Setting the mean nearest-neighbour distance of Al5GaP6 (P31m) by biaxial strain in the (0001) plane

For Al5GaP6 (P31m), I searched for the biaxial strain in the (0001) plane that gives a mean nearest-neighbour distance of 2.3839 Å, within 0.0010 Å. The runs used PBEsol in GPAW 26.7.0. Any run would have to use one of -1.6, -0.8, 0, +0.8 and +1.6 %.

Starting at 0 %, I got 2.3684 Å. Right now the value is too low. Since stretching a crystal usually moves its atoms apart, I moved to +1.6 %. The value there is 2.3833 Å. This one is within the tolerance. The search is finished.